### Locating the strain along [0001] under uniaxial stress that yields a desired mean nearest-neighbour distance for CuPt (R-3m)

At which strain along [0001] under uniaxial stress does the mean nearest-neighbour distance of CuPt (R-3m) reach 2.677 Å, within 0.002 Å? We answer this with PBE calculations in VASP. Runs can be carried out only at -1, 0, +1 and +2 %, with no intermediate settings.

We start at -1 % and obtain 2.663 Å. 0 % is chosen next because the value is too low and stretching a crystal usually moves its atoms apart. This run gives 2.678 Å. The search is complete after two runs, since this value matches the target within the tolerance.